The search looks among 12 crystals of three elements for one with an effective hole mass of 1.21 mₑ, within 0.05 mₑ. Candidates are calculated one by one with r2SCAN+D3(BJ) in VASP. All calculations use crystal structures relaxed previously with r2SCAN.

For each candidate, the minimum direct gap is known from earlier calculations:

| candidate | structure | minimum direct gap (eV) |
|---|---|---|
| Cd5Te4Se | I-4 | 1.1 |
| In3As2P | Pmm2 | 0.4 |
| RbBSe3 | P2_1/c | 2.0 |
| In6AsP5 | C222 | 0.9 |
| Ga5As4P | R3m | 1.1 |
| Mg2GeO4 | P-3m1 | 4.3 |
| Zn5PbS6 | P3m1 | 1.3 |
| Cu3AgO2 | Cmce | 0.7 |
| CsSnP | P4/nmm | 1.2 |
| In3SbP2 | I-4m2 | 0.3 |
| Al2AsP | R3m | 2.6 |
| LuBO3 | R-3c | 6.1 |

For crystals of three elements, earlier results link the minimum direct gap to the effective hole mass: where the minimum direct gap is larger, the effective hole mass is mostly larger. The choice of candidates follows this.

A first calculation for Cu3AgO2 yields 0.52 mₑ. Since the value is below the target, CsSnP is chosen for its larger minimum direct gap of 1.2 eV. Its result is 1.11 mₑ. The last two results, joined by a straight line, point to a minimum direct gap of about 1.3 eV. Zn5PbS6, at 1.3 eV, is the closest left and gives 0.57 mₑ. The result for Zn5PbS6 moved away from the target, against the rule of thumb. So the minimum direct gap is not all that counts, and the search goes on. With the value too low, the next candidate is RbBSe3, with a larger minimum direct gap (2.0 eV). It yields 1.20 mₑ. RbBSe3 yields 1.20 mₑ and ends the search after four runs.